## Finding the strain along [001] under uniaxial stress that gives AlFe (CsCl type) the volume per atom we want

We want to find the strain along [001] under uniaxial stress at which AlFe (CsCl type) has a volume per atom of 12.33 Å³, give or take 0.01 Å³. To get there, we run RPBE in GPAW. Keep in mind that the choices are -1, 0, +1 and +2 %. We can't do a run at any other setting.

Our first run is at 0 %, and it comes out at 12.25 Å³.

The value so far is too low, and we know that stretching a crystal usually gives it more volume. That points us to +2 %, which gives 12.32 Å³. That lands inside the tolerance around the target of 12.33 Å³, so we stop.